Using rigid-ion Morse in LAMMPS 22 Jul 2025, we search for the share of Zn replaced by Ni at which the lattice parameter a of MgZnO2 (P3m1) comes to 3.2806 Å, allowing a deviation of 0.0020 Å. We can run the calculation only at 0, 25, 50, 75 and 100 %.

We start the search at 100 %, which gives 3.4937 Å. An extreme setting starts the search, and its result exceeds the target. This leaves candidates on one side only. Among them, 75 % comes next and gives 3.4900 Å. Still short of the target after a step in the right direction, we go on to 25 % and obtain 3.2793 Å. The result is close enough to the target of 3.2806 Å, so no further run is needed. The runs, interpolated, give 3.2806 Å exactly at about 25.3 %.